# Which of the crystals that contain tellurium has the wanted electronic permittivity

The target is an electronic permittivity of 7.630, within 0.200. The candidates are 15 crystals that contain tellurium. They are calculated one after the other with LDA in VASP. Earlier calculations give the minimum direct gap for each candidate. The values are listed below.

\begin{tabular}{lrr}
\hline
candidate & structure & minimum direct gap (eV) \\
\hline
BaAgTeF & P4/nmm & 1.591 \\
Cs4WTeO6 & P3 & 2.173 \\
MgTe & P4\_2/mnm & 2.364 \\
BaLiTeF & P4/nmm & 2.496 \\
KNaTe & P4/nmm & 2.019 \\
BaTe & rock salt & 1.668 \\
Mg4Te3Se & P3m1 & 1.923 \\
Rb2TeCl6 & Fm-3m & 2.541 \\
TeO3 & R-3c & 1.493 \\
Mg3Te2Se & P3m1 & 1.796 \\
CaTe & rock salt & 2.378 \\
Mg4TeSe2S & Amm2 & 1.629 \\
ZnTe & wurtzite & 1.325 \\
SrCaTe2 & R-3m & 2.263 \\
Ca2TeS & P-6m2 & 2.512 \\
\hline
\end{tabular}

For crystals that contain tellurium, minimum direct gap and electronic permittivity mostly move in opposite directions in earlier results. A larger minimum direct gap thus points to a lower electronic permittivity. This rule is limited to crystals that contain tellurium.

We start with Cs4WTeO6, which gives 3.357. The value falls short. A smaller minimum direct gap should help, so ZnTe (1.325 eV) is next. It gives 8.820. By a linear estimate, the target corresponds to a minimum direct gap of about 1.510 eV. Among those left, TeO3 (1.493 eV) is closest. The calculation gives 5.116. The range from 1.325 eV to 1.493 eV is where the wanted minimum direct gap should lie. That range follows from the results so far and the rule that guided the search. It contains no untried candidate. The closest result was 8.820, for ZnTe. The search ends here without a match.